Search among crystals that contain aluminium for a target formation energy

Among 10 crystals that contain aluminium, one with a formation energy of −0.4668 eV/atom within 0.0700 eV/atom is sought. MACE-MPA-0 calculations in MACE treat one candidate at a time. Earlier calculations provide the mean nearest-neighbour distance for all candidates, as shown here.

| candidate | structure | mean nearest-neighbour distance (Å) |
|---|---|---|
| AlGaBi2O6 | R3 | 2.0085 |
| Al2Ni | CdI2 type | 2.4635 |
| Al2GaBSb4 | Pmm2 | 2.5583 |
| Al8Co4Ni2PtRh | I4/mmm | 2.4953 |
| Ti3AlCo4 | Im-3m | 2.5473 |
| Y3AlN4 | C2/m | 2.3083 |
| Ce2TiAlO6 | P4/mmm | 2.0623 |
| Al4CoPt | P4/mmm | 2.4780 |
| Hf2AlC | P6_3/mmc | 2.4470 |
| Y2Sc4AlInN8 | P-1 | 2.2376 |

In earlier results for crystals that contain aluminium, those whose mean nearest-neighbour distance is larger mostly have a higher formation energy. The selection follows this rule, restricted to crystals that contain aluminium.

1. A first calculation for Ce2TiAlO6 yields −3.2721 eV/atom.
2. This is too low, so a crystal with a larger mean nearest-neighbour distance is next: Al2GaBSb4, with 2.5583 Å. It gives 0.0584 eV/atom.
3. Drawing a straight line through the last two results gives a mean nearest-neighbour distance near 2.4801 Å. Al4CoPt, with 2.4780 Å, is the closest left and gives −0.5528 eV/atom.
4. A straight line through the last two results puts the target at a mean nearest-neighbour distance of about 2.4893 Å. Al8Co4Ni2PtRh comes nearest among those left (2.4953 Å) and gives −0.7163 eV/atom.
5. The result for Al8Co4Ni2PtRh moved away from the target, against the rule of thumb, so the mean nearest-neighbour distance is not all that counts. The search continues. The next candidate, Ti3AlCo4, has a larger mean nearest-neighbour distance of 2.5473 Å and gives −0.4719 eV/atom.

The result for Ti3AlCo4, −0.4719 eV/atom, meets the target.